Mg3ZnO4 (R-3m): the strain along [0001] under uniaxial stress is sought at which the volume per atom equals 9.42 Å³ within 0.01 Å³. Runs use PBE+D3(BJ) in VASP. The available settings are limited to -0.5, 0, +0.5 and +1 %.

The search begins at 0 %, with a result of 9.45 Å³. Stretching a crystal usually gives it more volume. With the value too high, the next run uses -0.5 % and gives 9.42 Å³. This meets the target of 9.42 Å³ within tolerance, so no further runs are needed.